Goal of this search: a density of 11.507 g/cm³ for NbWMo3 (Fmm2), with a tolerance of 0.020 g/cm³. The setting varied is biaxial strain in the (001) plane. Calculations use revPBE in SIESTA. Only a limited set of settings is available. It consists of -1, 0, +1 and +2 %.

At 0 %, the first run gives 11.386 g/cm³. We know that stretching a crystal usually lowers its density. The current value is too low. This points to -1 % as the next setting. The result is 11.510 g/cm³. Close enough. The target of 11.507 g/cm³ is reached, and the search ends after two runs.